**Which strain along the line at right angles to a shortest lattice vector under uniaxial stress gives the wanted maximum atomic spin moment for VTe2 (single layer)**

Target: a maximum atomic spin moment of 1.093 μB for VTe2 (single layer), within 0.007 μB. The setting to vary is the strain along the line at right angles to a shortest lattice vector under uniaxial stress. All runs use PBE in FLEUR MaX-R8.1. Settings are fixed in advance. They are 0, +0.75, +1.5 and +2.25 %, and runs are possible at these only.

The first run is at 0 %. It gives 0.947 μB. Run one sat at the edge of the available settings. It came out too low. The remaining candidates all lie on one side. Next is +0.75 %. Its value is 0.987 μB.

A linear estimate from the last two runs points to about +2.74 %. The closest setting that can be used is +2.25 %. The result there is 1.094 μB. The result meets the target of 1.093 μB within the tolerance. The search stops after three runs.